Finding the pressure at which Ta3VO10 (Pm) reaches a given lattice parameter c

The task is to find the pressure for which the lattice parameter c of Ta3VO10 (Pm) equals 12.6192 Å, allowing 0.0090 Å. Runs are done with PBEsol in the unnamed code. We are restricted to 0, 2.5, 5 and 10 GPa. Any other setting cannot be run.

At 0 GPa the result is 12.6902 Å. As the value is too high and pressure usually shortens the lattice parameters, the search moves to 5 GPa. This gives 12.5966 Å. Target bracketed by 0 GPa and 5 GPa. Run at 2.5 GPa in between gives 12.6392 Å. Search ended without a match. The target (12.6192 Å) falls between the results for 2.5 GPa and 5 GPa, which are adjacent settings, yet both are outside tolerance. 2.5 GPa comes nearest with 12.6392 Å. Linear interpolation puts the target at roughly 3.7 GPa.

For reference, the full list of runs, in the sequence they were done:

| pressure (GPa) | c (Å) |
|---|---|
| 0 | 12.6902 |
| 5 | 12.5966 |
| 2.5 | 12.6392 |